Which of 13 crystals that contain nickel has a formation energy of -1.45 eV/atom, within 0.10 eV/atom? We calculate the formation energy with PBE+U in VASP, one candidate at a time. We already have the mean atomic mass for all the candidates, as listed here.

```
candidate	structure	mean atomic mass (u)
Mn2NiP2O8	P2_1/c	27.6
InNiHgO4	Imma	62.6
Ca2NiF6	Cmce	28.1
NiHg2OF4	Cmc2_1	69.0
BaAlNiF7	C2/c	35.6
Ba2InNiO5	Fmmm	58.7
Ni4GeO7	P6_3	34.9
TlFeNiO4	Pnma	54.7
GdNi2Si3	I4/mmm	59.8
Gd4Ni13B4	Cmmm	68.3
Mg2NiF6	P4_2/mnm	24.6
Ba2NiMoO6	Fm-3m	52.5
Lu2NiSi4O12	C2/m	37.5
```

Among crystals that contain nickel, earlier results show that the formation energy is mostly higher when the mean atomic mass is higher. This guides our choice of candidate.

To begin, we take Mg2NiF6, which gives -3.35 eV/atom. The result is below the target. Following the rule of thumb, we move to a higher mean atomic mass and choose Ba2NiMoO6 (52.5 u), which gives -2.52 eV/atom. Since the value falls short, we look for a higher mean atomic mass. Gd4Ni13B4 has 68.3 u, and its result is -0.35 eV/atom. A linear estimate from the last two results suggests a mean atomic mass of about 60.3 u. Among the crystals still left, GdNi2Si3 is nearest, at 59.8 u. Its result is -0.67 eV/atom. We are above the target, so we go to TlFeNiO4, whose mean atomic mass of 54.7 u is lower. This gives -1.24 eV/atom. The search is now finished, and it has not found the crystal we were after. From the rule behind the search and the values computed so far, the mean atomic mass should fall between 52.5 u and 54.7 u. Checking the remaining candidates shows that none of them is in this range. The nearest result came from TlFeNiO4, at -1.24 eV/atom.